**Searching among point defects in crystals that contain niobium for a wanted gap between filled and empty levels**

My aim was to find a crystal among 8 point defects in crystals that contain niobium with a gap between filled and empty levels of 0.369 eV, allowing a deviation of 0.070 eV. Each candidate was calculated separately with r2SCAN+rVV10 in the unnamed code. I started from earlier calculations of the distance to the site's neighbours, which I collected for all candidates in this table:

\begin{tabular}{lrrr}
\hline
candidate & crystal structure & defect & mean distance to neighbours (Å) \\
\hline
NbVO5 & Cm & Sn-doped, cell of 28 atoms & 2.033 \\
NbGaO4 & C2/m & 16.7\% Zn & 2.035 \\
NbInO4 & P2/c & Pb-doped, cell of 24 atoms & 2.293 \\
Nb2FePtSn2 & I-42d & P-doped, cell of 24 atoms & 2.772 \\
Nb2O5 & C2/c & Au-doped, cell of 42 atoms & 1.988 \\
ScNbO4 & P2/c & V-doped, cell of 48 atoms & 1.919 \\
LiNbO3 & R3c & Pt-doped, cell of 70 atoms & 2.329 \\
LaNbO4 & I4\_1/a & Re-doped, cell of 48 atoms & 1.853 \\
\hline
\end{tabular}

I chose the next candidate based on earlier results for point defects in crystals that contain niobium, where a larger distance to the site's neighbours usually comes with a smaller gap between filled and empty levels.

I started with Au-doped Nb2O5, which gave 1.774 eV. This was too high, so I chose a crystal with a larger distance to the site's neighbours next: Pt-doped LiNbO3, whose distance to the site's neighbours is 2.329 Å. It gave 0.000 eV. A linear estimate from the last two results pointed to a distance to the site's neighbours of about 2.258 Å. I picked Pb-doped NbInO4, with 2.293 Å, as the closest remaining crystal and obtained 0.000 eV. To bring the result up, I went to NbGaO4 with 16.7% Zn, which has a smaller distance to the site's neighbours (2.035 Å). Its result was 0.403 eV. This crystal matches the target of 0.369 eV within the tolerance, which ended my search.